# Screening crystals of four elements for a chosen longitudinal speed of sound

To find the crystal among 12 crystals of four elements whose longitudinal speed of sound is 3.989 km/s, within 0.200 km/s, the candidates were calculated one by one with UPET at the PET-MAD-S 1.6 level. Earlier calculations provide the volume per atom of all the candidates, and these values are collected in the following table.

| candidate | structure | volume per atom (Å³) |
|---|---|---|
| MgCdHg2Te4 | Pmm2 | 34.964 |
| Hf6Al2CN | C2/m | 16.909 |
| AlIn2SbAs2 | P3m1 | 28.470 |
| Mg2InAgSe4 | I-42m | 27.088 |
| TaNbSbAs | Cm | 19.330 |
| Li2AlInS4 | I-4 | 21.321 |
| Zn2GaPN4 | I-4 | 10.590 |
| CsPbIBr2 | Pmn2_1 | 41.236 |
| Zn2HgTe2Se | P3m1 | 28.815 |
| Ba4P2ClF | C2/m | 32.854 |
| Sc3AlInN5 | Cm | 10.988 |
| TaNb3AsP3 | Cm | 16.318 |

Earlier results for crystals of four elements show that those with a larger volume per atom mostly have a lower longitudinal speed of sound, and this trend was used to guide the choice of candidates. Starting with Hf6Al2CN, the longitudinal speed of sound comes out as 4.719 km/s. Since the result is too high, I chose a crystal with a larger volume per atom next, namely Li2AlInS4 (21.321 Å³), and it gives 5.100 km/s. Against the rule of thumb, Li2AlInS4 moved the result further from the target, which shows that the volume per atom alone does not decide the outcome, and the search goes on. Since the result is too high, I chose a crystal with a larger volume per atom next, namely AlIn2SbAs2 (28.470 Å³), and it gives 4.146 km/s. This value is sufficiently close to the target, so this crystal is the one the search was aiming for.